Problem: which of 12 crystals that contain hydrogen has a density of 5.0 g/cm³, within 0.2 g/cm³? The density is calculated for one candidate at a time with LDA in VASP.

We start from the mean atomic mass, which is known for all candidates:

```
candidate      structure  mean atomic mass (u)
KHF2              I4/mcm                 19.53
CuPb2H6           I4/mmm                 53.78
InHO2               Pnnm                 36.96
HgGeH6             Fm-3m                 34.91
SrAlGeH             P3m1                 47.06
MgPb2H6           I4/mmm                 49.42
BaHfH6              C2/m                 40.23
CrHO2               Cmcm                 21.25
BaSr2Al3Si3H3         R3                 40.07
LiHO              P4/nmm                  7.98
LaYH6O6              P-6                 23.56
Ag2H           CdI2 type                 72.25
```

Since earlier results for crystals that contain hydrogen show that a higher mean atomic mass mostly comes with a higher density, the mean atomic mass serves as a guide. The first candidate is Ag2H, whose density comes out as 10.3 g/cm³. To bring the value down, HgGeH6 is calculated (mean atomic mass 34.91 u, lower): 5.0 g/cm³. This is the crystal we were looking for, so the search ends.